Calculations with PET-OMAD-S in UPET 0.3.1 are used to find the share of Sc replaced by Al at which Sc5InN6 (C2/m) has a volume per atom of 10.993 Å³, within 0.100 Å³. Only the settings 0, 20, 60, 80 and 100 % are supported for runs.

The initial run is made at 80 % and gives 9.588 Å³.

The value is below the target, and the direction is not yet known. A second run is made at 60 %, giving 10.075 Å³.

The last two runs define a straight line that meets the target at about 22 %. The nearest possible setting, 20 %, yields 10.928 Å³.

With this result inside the tolerance, the workflow finishes after three runs.

The complete sequence of runs, as performed, is given in the table that follows.

```json
[
  {"share replaced (%)": 80, "volume per atom (Å³)": 9.588},
  {"share replaced (%)": 60, "volume per atom (Å³)": 10.075},
  {"share replaced (%)": 20, "volume per atom (Å³)": 10.928}
]
```